**Screening films with (11-20) faces for a given surface energy**

The aim is to find, among 12 films with (11-20) faces, a crystal whose surface energy is 0.95 J/m² to within 0.10 J/m². The surface energy was computed with LDA in VASP, one candidate at a time. For each candidate, the mean nearest-neighbour distance is already known from earlier calculations, as listed below.

```
candidate,crystal structure,film,mean nearest-neighbour distance (Å)
AlGa2P3(11-20),P3m1,3.8 Å,2.2691
ZnPd(11-20),R-3m,8.5 Å,2.5283
Zn2CdTe3(11-20),P3m1,8.7 Å,2.5976
Al5Ni2Cu2Pt(11-20),P3m1,4.0 Å,2.4116
HfTiC2(11-20),R-3m,7.8 Å,2.1225
CdHgTeS(11-20),P3m1,8.7 Å,2.5372
Zr2HfS6(11-20),P-3m1,9.3 Å,2.4683
MoP(11-20),WC type,9.6 Å,2.3975
Zn2TeSe(11-20),P3m1,6.1 Å,2.4186
HfNbCN(11-20),R3m,9.4 Å,2.1280
InAlSb2(11-20),R3m,11.1 Å,2.6808
SbAs(11-20),R3m,6.1 Å,2.5860
```

Earlier results for films with (11-20) faces show that those with a larger mean nearest-neighbour distance mostly have a lower surface energy. We use this to guide the choice of candidates.

We started with Zr2HfS6(11-20), which gives 0.32 J/m². This is below the target, so we turned to Al5Ni2Cu2Pt(11-20), whose mean nearest-neighbour distance of 2.4116 Å is smaller. Its result is 1.71 J/m². Fitting a straight line to the last two results gives a mean nearest-neighbour distance of about 2.4426 Å for the target. The next candidate is Zn2TeSe(11-20) (2.4186 Å), the nearest one remaining, which gives 0.40 J/m². After three runs, the search was stopped without a match. Read together with the selection rule, the computed values point to a mean nearest-neighbour distance between 2.4116 Å and 2.4186 Å, but none of the remaining candidates lies in that range. Of all results, that of Zn2TeSe(11-20) came closest, at 0.40 J/m².